# Which biaxial strain in the (0001) plane gives the wanted band gap for HfSnO3 (R-3)

Target: a band gap of 2.414 eV for HfSnO3 (R-3), within 0.010 eV. The setting to vary is the biaxial strain in the (0001) plane. All runs use optB88-vdW in CP2K. The search is limited to -4.5, -3, -1.5 and 0 %. Runs cannot be made at any other setting.

At 0 %, the first calculation gives 2.486 eV. The first run used the setting at one end of the range. Its value was too high. Only settings on one side remain. The next run uses -1.5 %. It gives 2.410 eV. The result meets the target of 2.414 eV within the tolerance. The search stops after two runs.